### Films with (11-20) faces: search by ionisation energy

This search goes through 9 films with (11-20) faces until one reaches an ionisation energy of 6.148 eV within 0.050 eV. Calculations use LDA in GPAW, one candidate at a time. The crystal structures were relaxed beforehand with PBEsol.

The band gap of each candidate is known from earlier calculations:

| candidate | crystal structure | film | band gap (eV) |
|---|---|---|---|
| ZnS(11-20) | wurtzite | 5.7 Å | 2.67 |
| GeSn(11-20) | P3m1 | 4.3 Å, H-capped | 1.47 |
| ZnCdSe2(11-20) | P3m1 | 4.1 Å | 2.51 |
| Al3Ga5In2N10(11-20) | – | 8 Å, In at the surface | 1.41 |
| AlInSbAs(11-20) | P3m1 | 13.0 Å | 0.73 |
| Al2SbP(11-20) | R3m | 10.3 Å | 0.37 |
| Mg2AsCl(11-20) | R3m | 10.9 Å | 0.65 |
| MgSiAs2(11-20) | – | 10 Å, As at the surface | 0.39 |
| Al3AsP2(11-20) | P3m1 | 3.9 Å | 2.06 |

Previous results for films with (11-20) faces show band gap and ionisation energy rising together in most cases, with a larger band gap usually paired with a higher ionisation energy. This guides the selection. First, Mg2AsCl(11-20) is calculated, giving an ionisation energy of 4.726 eV. The value falls short. ZnCdSe2(11-20), with a larger band gap of 2.51 eV, is tried next and gives 6.160 eV. This is within tolerance: ZnCdSe2(11-20) gives 6.160 eV for a target of 6.148 eV, after two runs.